Search of crystals that contain sodium for a wanted maximum zone-centre phonon frequency without LO shift

A crystal with a maximum zone-centre phonon frequency without LO shift of 367.05 cm⁻¹, within 20.00 cm⁻¹, was sought among 11 crystals that contain sodium. The maximum zone-centre phonon frequency without LO shift was calculated for one candidate after another with PET-OMat-S in UPET.

From earlier calculations, the following values of volume per atom are available for the candidates:

| candidate | volume per atom (Å³) |
|---|---|
| NaGeI3 (P2_1/m) | 41.8 |
| NaLiAg2Te2 (P-3m1) | 24.6 |
| NaNbCrS4 (P2/m) | 20.9 |
| NaNbSO2 (P4/mmm) | 15.9 |
| Na3I2Br (P-6m2) | 32.7 |
| KNa2As (Heusler) | 25.8 |
| NaYCo4O8 (F-43m) | 10.7 |
| Na6WPbO8 (P2) | 13.2 |
| NaFe2Sb2 (I4/mmm) | 21.2 |
| NaCrS2 (R-3m) | 18.1 |
| Na2MgSn (P6_3/mmc) | 28.1 |

Earlier results for crystals that contain sodium show that those with a larger volume per atom mostly have a lower maximum zone-centre phonon frequency without LO shift, and this was used to guide the choice of candidates.

First, NaYCo4O8 was calculated, with a result of 731.08 cm⁻¹. To bring the result down, KNa2As was taken next, as its volume per atom of 25.8 Å³ is larger. It gave 153.29 cm⁻¹. By a linear estimate through the last two results, the target lies at a volume per atom of about 20.2 Å³. Among the remaining candidates, NaNbCrS4 is closest, at 20.9 Å³, and gave 372.84 cm⁻¹. With this value the target of 367.05 cm⁻¹ is reached within the tolerance, and this crystal was taken as the answer after three runs.